At which share of Sn replaced by Ge does the lattice parameter b of Sn2Se3S (single layer) reach 6.21 Å, within 0.02 Å? We answer this with PBEsol calculations in VASP. Settings available for runs: 0, 25, 50, 75 and 100 %. Intermediate values are not covered.

At 50 %, the calculation gives 6.33 Å.

That is too high, and one run does not show which way to go, so a second run is made at 75 %. It gives 6.22 Å.

The result lies within the tolerance, and the search ends after two runs.